To find which of 8 crystals of space group Cmm2 that contain phosphorus reaches a lattice parameter b of 8.6364 Å (within 0.0400 Å), I ran PET-OMAD-S in UPET on one candidate after another. The mean atomic mass is already known for every candidate, as listed below.

```
candidate    mean atomic mass (u)
Ga2In2Sb3P                     96
In2B2SbP3                      58
GaIn3Sb2P2                     90
Mg3Sb2As2P2                    59
Al2In2SbP3                     62
Ga2In2SbP3                     73
Nb2Cd3Sb2P2                    92
Sc3Al3Ga2P8                    38
```

Earlier results for crystals of space group Cmm2 that contain phosphorus suggest that the lattice parameter b is mostly larger when the mean atomic mass is higher. That guided my choice.

The first candidate is Ga2In2Sb3P, and its lattice parameter b comes out as 8.6934 Å.

This is too high, so a crystal with a lower mean atomic mass is next: Nb2Cd3Sb2P2, with 92 u. It gives 8.8617 Å.

That result for Nb2Cd3Sb2P2 goes against the trend, so the mean atomic mass alone doesn't decide it. I continued from this point. Since the value is too high, the next choice is GaIn3Sb2P2, whose mean atomic mass is lower at 90 u. The result is 8.6237 Å.

So this is the crystal I was looking for.